**Setting the mean nearest-neighbour distance of GaSe (R3m) through the shear strain between [11-20] and [1-100]**

The goal is a mean nearest-neighbour distance of 2.4933 Å for GaSe (R3m), within 0.0004 Å. We look for the shear strain between [11-20] and [1-100] that gives it. The runs use rVV10 in the unnamed plane-wave code. Nothing between the listed points is computed. The available settings are 0, +1.5, +3 and +4.5 %.

Start with 0 %. The value comes out at 2.4960 Å.

With the extreme setting yielding an excessive value in the first run, the remaining candidates all lie on a single side. The subsequent calculation at +1.5 % returns 2.4932 Å.

That is close enough to the target. The search took two runs.

An interpolation between the runs puts exactly 2.4933 Å at roughly +1.45 %.